# Finding the strain along [0001] under uniaxial stress that gives Nb2Si3C5 (R3m) the transverse strain we want

At which strain along [0001] under uniaxial stress does Nb2Si3C5 (R3m) reach a transverse strain of -0.24 %, within 0.04 %? We answer that by running PBEsol calculations in Quantum ESPRESSO. Keep in mind that the choices are -2, -1, +1 and +2 %. We can't do a run at any other setting.

We start at +2 % and get -0.42 %.

The value so far is too low, and we know that a crystal that is stretched in one direction usually shrinks across it. That points us to -1 %, which gives 0.23 %.

A straight line through the last two runs hits the target at about +1.2 %. The nearest setting we can use is +1 %, which gives -0.22 %.

That's within the tolerance of the target, so we can stop here.

Here are all the runs from above, in the order we did them.

| strain (%) | transverse strain (%) |
|---|---|
| 2 | -0.42 |
| -1 | 0.23 |
| 1 | -0.22 |